At what pressure does the density of TiTaMoC3 (P3m1) come to 9.58 g/cm³ (within 0.02 g/cm³)? To find out, we ran r2SCAN calculations in VASP. The available settings are 0, 4, 8, 12 and 16 GPa, and no others can be run.

The first result, at 12 GPa, is 9.79 g/cm³. Running 4 GPa next gives 9.57 g/cm³. The choice of side comes from the fact that pressure raises the density, and the value before it was too high. The target of 9.58 g/cm³ is met within the tolerance, and the search ends here. For reference, interpolation between the runs gives about 4.36 GPa for exactly 9.58 g/cm³.